The task is to find the thickness of a film with (110) faces at which RbBr (CsCl type) has a band gap of 3.656 eV, to within 0.005 eV. The answer is sought through PBE+D3 calculations in PySCF. The calculations start from structures relaxed beforehand with PBEsol. The settings open to calculation are restricted to 8.6, 11.5, 14.4 and 17.3 Å.

The initial run is made at 14.4 Å and gives 3.745 eV.

With the value too high and only one run available, the direction is unknown, and a second run at 8.6 Å returns 3.654 eV.

The result meets the target within the tolerance, and the search stops here, after two runs.